The question here is which of 11 crystals of space group Cmmm has a Debye temperature of 342.47 K to within 20.00 K. We calculate the Debye temperature candidate by candidate with PBEsol, using the unnamed code. Earlier calculations give the volume per atom for every candidate, as summarised in the following table.

| candidate | volume per atom (Å³) |
|---|---|
| TaNbO4 | 11.7 |
| ThMoB4 | 11.1 |
| InMoO4 | 12.0 |
| HfTi2N | 14.5 |
| GaMoO4 | 10.4 |
| Sc2BiF9 | 18.5 |
| Ta5Mo | 17.2 |
| Al3FeNi4 | 11.5 |
| AlMoO4 | 9.8 |
| Nb2CuRu | 15.0 |
| HfTa | 19.2 |

For crystals of space group Cmmm, earlier results indicate that the Debye temperature is mostly lower where the volume per atom is larger. We rely on this when choosing candidates.

For ThMoB4, the first candidate, we obtain 678.27 K. The value lies above the target, so we move to Ta5Mo, whose larger volume per atom of 17.2 Å³ should help. It gives 266.54 K. The last two results, joined by a straight line, suggest a volume per atom of about 16.1 Å³. Among the remaining crystals, Nb2CuRu with 15.0 Å³ is closest. Its result is 344.66 K. This is within the tolerance of the target value, so this crystal is the one we were looking for, found after three runs.